Finding the pressure that gives Co5Ni2SiGe3 (P-6m2) the right maximum atomic spin moment

To settle which pressure yields a maximum atomic spin moment of 1.155 μB for Co5Ni2SiGe3 (P-6m2), within 0.008 μB, a series of r2SCAN calculations was run in VASP 6.6.1. Before these calculations, the crystal structures had been relaxed with a different method, PBEsol. Because runs can only be performed at 0, 3, 6, 9 and 12 GPa, the question comes down to choosing among these settings.

Starting at 0 GPa, the calculation returns 1.288 μB.

The search began at the edge of the range, where the result turned out too high. That narrowed the options to settings on one side only, and the following run, with 6 GPa, gives 1.192 μB.

A straight line through the last two runs reaches the target at about 8.3 GPa. The nearest available setting is 9 GPa, which gives 1.155 μB.

That is within the tolerance, so the search ends there, after three runs.